Which biaxial strain in the (001) plane brings the volume per atom of TaAgO3 (cubic perovskite) to 11.836 Å³? We accept results within 0.030 Å³. Each run is done with VASP 6.6.1 at the PBEsol level. Only the settings -3, -2, -1 and 0 % are available for runs.

Starting point: 0 %. This gives 12.371 Å³. The last result is too high. The relevant physics is that stretching a crystal usually gives it more volume. -2 % lies on the side this suggests. Its result is 11.999 Å³.

From a linear estimate, the target lies at about -2.9 %. We pick -3 %, the nearest available setting, and get 11.820 Å³. This value is close enough to the target of 11.836 Å³. The search took three runs.